For MoN (P6_3mc), the task is to tune the biaxial strain in the (0001) plane until the strain normal to the plane is -1.14 %, within 0.10 %. Each setting is calculated with PBE in VASP. The calculations can be done at -2, -1, +1 and +2 % and at no other settings.

The first run, at +1 %, gives -0.58 %.

Our current value was too high. Physics helps here: a crystal that is stretched in a plane usually gets thinner across it. That fixes the side of the next setting, +2 %, and the run there gave -1.17 %.

This result is inside the tolerance, so the search is complete.